# Target lattice parameter c for NbAl3 (I4/mmm): search over pressure

For NbAl3 (I4/mmm), the pressure giving a lattice parameter c of 8.3744 Å within 0.0100 Å is located by calculations with PBEsol in VASP. Calculations are available only at the following settings: 0, 5, 10 and 15 GPa.

Run 1 is made at 5 GPa and gives 8.4611 Å. It is known that pressure usually shortens the lattice parameters. As the value was too high, the search moved to 10 GPa, and the result was 8.3699 Å. The deviation from the target is within the tolerance. The search therefore ends. Between the runs, the interpolated setting for exactly 8.3744 Å is about 9.75 GPa.